# Exercise: screening crystals of space group P3m1 that contain selenium by maximum zone-centre phonon frequency without LO shift

We look for a crystal with a maximum zone-centre phonon frequency without LO shift of 259.61 cm⁻¹, give or take 9.00 cm⁻¹, among 13 crystals of space group P3m1 that contain selenium. The calculations use PBE+D3(BJ) in the unnamed code and are done for one candidate at a time.

For each candidate, the bulk modulus is available from earlier calculations, as listed here.

```
candidate    bulk modulus (GPa)
Ga2In2TeSe3                  28
Ga2TeSe                      29
Al8Se5S3                     32
Mo4Te3Se4S                   53
In8Se5S3                     28
Al3Ga5Se8                    31
Re2SeS3                      50
W2Mo2TeSe7                   56
Ga4TeSeS2                    31
ZrHf2Te3Se3                  31
Ta2Mo2TeSe7                  52
Al4Se3S                      32
Ge2SeS3                      40
```

Among crystals of space group P3m1 that contain selenium, a higher bulk modulus mostly goes with a higher maximum zone-centre phonon frequency without LO shift, according to earlier results. This helps us choose the next candidate.

A calculation for W2Mo2TeSe7 comes first and yields 346.38 cm⁻¹. Since the value is too high, we look for a lower bulk modulus. Ge2SeS3, at 40 GPa, gives 388.15 cm⁻¹. For Ge2SeS3 the result moved the wrong way. The bulk modulus is a useful guide but not a complete one, so we continue. Since the value is too high, we look for a lower bulk modulus. Ga2In2TeSe3, at 28 GPa, gives 256.76 cm⁻¹. This is the crystal we were looking for, so the search ends after three runs.